# Searching crystals that contain bromine for a target elastic constant C12

The search covers 14 crystals that contain bromine, looking for an elastic constant C12 of 44 GPa with a tolerance of 3 GPa. Each candidate is calculated separately with PET-OMat-S+D3(BJ) in UPET 0.3.1. Earlier calculations give the mean nearest-neighbour distance of each candidate, listed in the table below.

| candidate | structure | mean nearest-neighbour distance (Å) |
|---|---|---|
| TiPBr | P3m1 | 2.486 |
| Cs2SnBr6 | Fm-3m | 2.917 |
| Hf2BrN2Cl | R3m | 2.343 |
| Zr2BrN2Cl | R3m | 2.361 |
| SnPbBr6 | R3 | 2.697 |
| Ti2BrN2Cl | R3m | 2.226 |
| Mg2AsBr | R3m | 2.556 |
| TiPbBr6 | R3 | 2.579 |
| CsNaPb2Br6 | P4/mmm | 3.215 |
| Mg2BrCl3 | P3m1 | 2.537 |
| TiBrCl | P4/nmm | 2.757 |
| Cs2SrZnBr6 | I4/m | 2.883 |
| Rb2SnBr6 | Fm-3m | 2.892 |
| Zn2BrCl3 | P3m1 | 2.502 |

Within crystals that contain bromine, those with a larger mean nearest-neighbour distance have mostly shown a lower elastic constant C12 in earlier results, and the selection follows this rule.

First, CsNaPb2Br6 is calculated, giving an elastic constant C12 of 7 GPa.

The value is too low, which points to a smaller mean nearest-neighbour distance. The next candidate, Rb2SnBr6 at 2.892 Å, gives 12 GPa.

The next candidate, TiPbBr6, has a smaller mean nearest-neighbour distance of 2.579 Å, chosen because the last result was too low. Its result is 13 GPa.

This is too low, so a crystal with a smaller mean nearest-neighbour distance is next: Hf2BrN2Cl, with 2.343 Å. It gives 84 GPa.

From a linear estimate, the target should correspond to a mean nearest-neighbour distance of about 2.476 Å. Next is TiPBr, whose mean nearest-neighbour distance of 2.486 Å is nearest to that, giving 25 GPa.

With the result below the target, the search moves to a smaller mean nearest-neighbour distance and takes Zr2BrN2Cl (2.361 Å), which gives 75 GPa.

At this point the search is closed without a result. Its guiding rule and the values obtained so far require mean nearest-neighbour distance between 2.361 Å and 2.486 Å. The untried candidates all lie outside this window. The nearest computed value was TiPBr's, at 25 GPa.